Using PBE+D3 in VASP 6.6.1, the band gap is calculated for one candidate after another, in order to find which of 8 crystals of space group Pmm2 reaches 0.294 eV within 0.020 eV. The candidates are listed below together with their known mean atomic mass.

```
candidate  mean atomic mass (u)
MgGeSeC                      47
Cu6SnSb                      78
MgHgTeSe                    108
MgGeCS                       35
CdHgTeSe                    130
Cd4Te2SeS                   102
SrPbAsBr                    112
ZnHgTeSe                    118
```

Among crystals of space group Pmm2, the band gap has in earlier results mostly fallen as the mean atomic mass rises, and the search is guided accordingly. For CdHgTeSe, the first candidate, the calculation gives 0.000 eV. The result lies below the target. The next choice is therefore Cd4Te2SeS, whose mean atomic mass of 102 u is lower. Its result is 0.495 eV. A straight line through the last two results puts the target at a mean atomic mass of about 113 u. Of the crystals left, SrPbAsBr comes nearest, with 112 u. It gives 0.283 eV. The result matches the target of 0.294 eV within the tolerance, so this crystal is the one looked for, found after three runs.